Which of 8 crystals that contain niobium has a Debye temperature of 539.2 K, within 5.0 K? We answer this by calculating the Debye temperature of one candidate after another with WC in SIESTA.

Values of mean nearest-neighbour distance for all candidates, known from earlier calculations, are collected in the table below.

```json
[
  {"candidate": "TaNbP2O10", "structure": "P4mm", "mean nearest-neighbour distance (Å)": 1.624},
  {"candidate": "TaNbAl2O8", "structure": "Cm", "mean nearest-neighbour distance (Å)": 1.869},
  {"candidate": "NbAs", "structure": "I4_1md", "mean nearest-neighbour distance (Å)": 2.619},
  {"candidate": "NbP", "structure": "I4_1md", "mean nearest-neighbour distance (Å)": 2.527},
  {"candidate": "NbAlO4", "structure": "P2/c", "mean nearest-neighbour distance (Å)": 1.900},
  {"candidate": "NbZn3", "structure": "Cu3Au type", "mean nearest-neighbour distance (Å)": 2.734},
  {"candidate": "BaNbO3", "structure": "cubic perovskite", "mean nearest-neighbour distance (Å)": 2.212},
  {"candidate": "NbFeSb", "structure": "half-Heusler", "mean nearest-neighbour distance (Å)": 2.563}
]
```

For crystals that contain niobium, earlier results indicate that the Debye temperature is mostly lower where the mean nearest-neighbour distance is larger. This trend guides the search.

TaNbAl2O8 is calculated first and gives a Debye temperature of 561.9 K.

Since the result exceeds the target, the next candidate has a larger mean nearest-neighbour distance. This is NbAlO4 (1.900 Å), which gives 664.1 K.

The result for NbAlO4 does not follow the expected trend and moves away from the target. The mean nearest-neighbour distance is therefore not the sole influence, and further candidates are calculated. To lower the result, we select NbFeSb, with a larger mean nearest-neighbour distance of 2.563 Å. Its value is 399.4 K.

Drawing a straight line through the last two points gives a mean nearest-neighbour distance of about 2.213 Å for the target. BaNbO3, with 2.212 Å, is the nearest of those left and gives 540.7 K.

The search is thus complete after four runs, with this crystal as the result.